The aim is to find the thickness of a film with (11-20) faces that brings the minimum direct gap of BeCdTeSe (P3m1) to 2.018 eV, within 0.020 eV. Each run is a PBE+D3(BJ) calculation in SIESTA. All geometries had been relaxed with PBE prior to the calculations reported here. For reference, the available settings are 6.2, 8.3, 10.4 and 12.5 Å, and no others.

At 12.5 Å, the first calculation yields 1.724 eV. Since the first run already used the outermost setting and fell short, only one side of the range is left to try. With 10.4 Å, the value comes out at 1.827 eV. That was a step in the right direction, though too short. At 6.2 Å, further along, the result is 2.147 eV. Since the runs at 6.2 Å and 10.4 Å bracket the target, we try 8.3 Å, which lies between them. The result is 2.007 eV. This lies within the tolerance, so the search ends after four runs.